Which biaxial strain in the (001) plane gives B6AsP2N3 (Cm) the wanted volume per atom

This search looks for the biaxial strain in the (001) plane at which the volume per atom of B6AsP2N3 (Cm) comes to 9.339 Å³, within 0.020 Å³, using GFN1-xTB in tblite 0.8.0. We can run calculations only at 0, +1, +2 and +3 %.

A first run at +3 % returns 9.504 Å³.

The current result is too high, and stretching a crystal usually gives it more volume. The next run therefore uses +1 % and yields 9.177 Å³.

The last two runs, joined by a straight line, point to roughly +2.0 %. At +2 %, the nearest available setting, the result is 9.340 Å³.

The target of 9.339 Å³ is met within the tolerance, so no further run is needed.